Target: a band gap of 1.41 eV for CaTe (rock salt), within 0.02 eV. The setting varied is pressure, and the band gap is calculated with r2SCAN+D3(BJ) using VASP 6.6.1. Only the following settings can be checked: 0, 2, 4, 6 and 8 GPa.

Run 1 was made at 4 GPa and gave 1.65 eV. A second point is needed to find the direction, as the value is too high. At 6 GPa it is 1.53 eV. From the last two points, a linear estimate places the target at about 8.0 GPa. The run at 8 GPa, the closest setting, returns 1.42 eV. Since this is within tolerance, the search ends after three runs.